This section reports on a search for the pressure at which TaSO (Cmmm) attains a mean nearest-neighbour distance of 2.162 Å, with a tolerance of 0.001 Å. All runs use PBE in CP2K. The available settings are limited to 0, 2, 4, 6 and 8 GPa, and calculations at intermediate values are not possible.

The initial run was made at 0 GPa and produced 2.183 Å. It is established that pressure usually brings the atoms closer together. Given that the value so far is too high, the next setting to examine is 2 GPa, and its result is 2.176 Å. A linear estimate from the last two results places the target at about 6.0 GPa. The run was made at 6 GPa, the closest setting available, and yielded 2.162 Å. The target of 2.162 Å is thus reached at 6 GPa, where the value is 2.162 Å.